The search covers 8 crystals of space group Cmcm and looks for a lattice parameter a of 4.877 Å, allowing 0.050 Å. Candidates are calculated singly with rVV10, using VASP.

The mean atomic mass of every candidate is already known and is listed in the table below.

| candidate | mean atomic mass (u) |
|---|---|
| NbSi2 | 49.7 |
| Ge2Te | 91.0 |
| TiAl2 | 33.9 |
| CoPbH3 | 53.8 |
| MoO3 | 36.0 |
| WSe3 | 105.2 |
| Si2Te | 61.3 |
| Sn2Te | 121.7 |

Among crystals of space group Cmcm, earlier results show that those with a higher mean atomic mass mostly have a larger lattice parameter a. This guides the choice of the next candidate. The search starts with TiAl2, and the calculation gives 3.961 Å. Since the result lies below the target, a crystal with a higher mean atomic mass is taken next: Ge2Te, at 91.0 u, which gives 4.238 Å. This is too low, so the next candidate should have a higher mean atomic mass. The choice is Sn2Te, whose mean atomic mass is 121.7 u, and it gives 4.834 Å. With this value the crystal meets the requirement, and no further candidates need to be calculated.